The aim is to find the biaxial strain in the (010) plane giving Al8AsP7 (Cm) a volume per atom of 21.58 Å³, accurate to 0.04 Å³. Each run is a PET-OMAD-S calculation in UPET. We can run calculations at -1, 0, +1 and +2 % and at no other settings.

At −1 %, the first value obtained is 21.04 Å³.

The current value is too low. It is known that stretching a crystal usually gives it more volume, so +1 % is the sensible next step. The run at +1 % gives 21.60 Å³.

This meets the target of 21.58 Å³ within the tolerance, so no further runs are needed.